**Tuning the density of GaBP2 (P3m1) through the strain along [0001] under uniaxial stress**

Aim: find the strain along [0001] under uniaxial stress at which GaBP2 (P3m1) has a density of 3.796 g/cm³, within 0.005 g/cm³, using PET-MAD-S 1.6 in UPET. We can run at -2, -1, 0, +1 and +2 % only.

The first run, at 0 %, gives 3.760 g/cm³. The current result is too low. This points to −1 %, because stretching a crystal usually lowers its density, and the run at −1 % gives 3.787 g/cm³. Still short of the target, the search goes further to −2 %: 3.812 g/cm³. The target of 3.796 g/cm³ falls between the results for −2 % and −1 %, and neither is close enough. The best available is −1 %, with 3.787 g/cm³. Interpolating linearly between the two gives about −1.4 %.